**Searching crystals of space group P-4m2 for a given density**

Among 11 crystals of space group P-4m2, I looked for one with a density of 4.445 g/cm³, give or take 0.100 g/cm³. Each candidate was calculated separately with PBE in the unnamed plane-wave code.

These are the candidates, along with their mean atomic mass, which is already known:

| candidate | mean atomic mass (u) |
|---|---|
| Be2Se | 32 |
| Sc2AlP3 | 35 |
| Zn3CdTe4 | 102 |
| Ga3AlAs4 | 67 |
| Ga4SbAs3 | 78 |
| HfTi3O8 | 38 |
| Ca2O | 32 |
| Al3InN4 | 31 |
| Zn4Se3S | 66 |
| MgCd5Te6 | 113 |
| MgHgSe2 | 96 |

Among crystals of space group P-4m2, the earlier data show mean atomic mass and density mostly rising together: a higher mean atomic mass usually means a higher density. The choice of candidates follows that.

The first candidate is MgHgSe2, and its density comes out at 5.537 g/cm³. Since the result is above the target, I picked a crystal with a lower mean atomic mass, Ga3AlAs4 with 67 u, and got 4.702 g/cm³. A straight-line fit to the last two points suggests a mean atomic mass of about 58 u. That makes Zn4Se3S (66 u) the best remaining pick, and it comes out at 4.857 g/cm³. Zn4Se3S went in the opposite direction to what the mean atomic mass suggested, so the mean atomic mass is only a rough guide. Since the result is above the target, I picked a crystal with a lower mean atomic mass, HfTi3O8 with 38 u, and got 5.937 g/cm³. HfTi3O8 went in the opposite direction to what the mean atomic mass suggested, so the mean atomic mass is only a rough guide. Since the result is above the target, I picked a crystal with a lower mean atomic mass, Al3InN4 with 31 u, and got 4.410 g/cm³. This one meets the target of 4.445 g/cm³, so the search ends here after five runs.